Search over strain along [001] under uniaxial stress for a target band gap in Al2Ga2GeO8 (C2/m)

To find the strain along [001] under uniaxial stress at which the band gap of Al2Ga2GeO8 (C2/m) comes to 2.832 eV within 0.009 eV, we ran PBE calculations in VASP. Only the settings -2.4, -1.2, 0, +1.2 and +2.4 % were available for the runs.

A first run was made at −2.4 % and gave 2.899 eV.

After the first run at the end of the range gave too high a value, the only settings left were on one side of it. We ran 0 % next. The result was 2.815 eV.

With the target between the runs at −2.4 % and 0 %, we chose −1.2 % from the range between them. The result was 2.860 eV.

We found no setting that hit 2.832 eV within the tolerance. The neighbouring settings −1.2 % and 0 % fell on either side of it, and the closer result came from 0 %, at 2.815 eV. A straight line through both results crossed the target near −0.5 %.